### Search among crystals with the rock-salt structure for a target density

Among 9 crystals with the rock-salt structure, we looked for a density of 5.719 g/cm³ to within 0.200 g/cm³, calculating one candidate at a time with PET-OMat-S in UPET.

For each candidate, the mean atomic mass was known beforehand:

```
candidate  mean atomic mass (u)
MoC                       53.98
LaSb                     130.34
YP                        59.94
SrO                       51.81
BaO                       76.66
YSb                      105.33
CaO                       28.04
AgBr                      93.89
TmAs                     121.93
```

The choice followed earlier results for crystals with the rock-salt structure, in which a higher mean atomic mass was mostly accompanied by a higher density. First calculated was SrO, with a density of 4.885 g/cm³. This was too low, so a crystal with a higher mean atomic mass came next: BaO, whose mean atomic mass is 76.66 u. It gave 5.766 g/cm³. So this was the crystal in question, found after two runs.